I ask which of 9 crystals that contain zinc has a longitudinal speed of sound of 4.26 km/s, within 0.09 km/s, and calculate the longitudinal speed of sound one candidate at a time with PET-OMAD-S in UPET 0.3.1.

For each candidate, earlier calculations provide the volume per atom, which I list below.

| candidate | structure | volume per atom (Å³) |
|---|---|---|
| ZnCd3TeSe3 | P3m1 | 28.1 |
| Zn2Cd2TeSeS2 | P-42_1m | 24.8 |
| Zn3CdTe3Se | R3m | 28.0 |
| Mg3ZnS4 | P-43m | 21.7 |
| RbZnF3 | cubic perovskite | 13.9 |
| Zn2CdSe2S | Cm | 23.0 |
| MgZn3Hg2Se6 | Cm | 25.0 |
| Zn3CdSe4 | P3m1 | 23.8 |
| MgZnW2N4 | Imm2 | 9.7 |

In earlier results for crystals that contain zinc, candidates with a larger volume per atom mostly showed a lower longitudinal speed of sound. I choose the next candidate accordingly.

I start with Zn3CdSe4, whose longitudinal speed of sound comes out as 4.03 km/s. Too low. A crystal with a smaller volume per atom comes next, namely Mg3ZnS4 at 21.7 Å³, which gives 5.82 km/s. A linear estimate from the last two points gives a volume per atom of about 23.5 Å³. I therefore calculate Zn2CdSe2S, with 23.0 Å³ the closest remaining, and get 4.24 km/s. The value agrees with 4.26 km/s within the tolerance, so this crystal is the answer to the search.